**Which biaxial strain in the (0001) plane gives Bi2Sb2Te5Se (R3m) the density we want?**

At which biaxial strain in the (0001) plane does the density of Bi2Sb2Te5Se (R3m) reach 7.30 g/cm³, to within 0.01 g/cm³? Calculations with MACE-MPA-0+D3(BJ) in MACE can answer that. Not every setting is open to calculation. Runs can be carried out at -2.25, -1.5, -0.75 and 0 % only.

To begin with, a calculation at 0 % yields 7.19 g/cm³. It is well established that stretching a crystal usually lowers its density. Given that the current value is too low, -0.75 % is the natural next choice, and it yields 7.23 g/cm³. A straight line through the last two runs reaches the target at about -2.06 %. The nearest available setting is -2.25 %, which gives 7.33 g/cm³. The last two points, joined by a straight line, suggest about -1.80 %. Taking the nearest setting, -1.5 %, the result is 7.28 g/cm³. Neither -2.25 % nor -1.5 % lands within the tolerance, although these neighbouring settings give results on either side of 7.30 g/cm³. The nearer one is -1.5 %, with 7.28 g/cm³. Interpolating in a straight line, the target would be reached at about -1.80 %.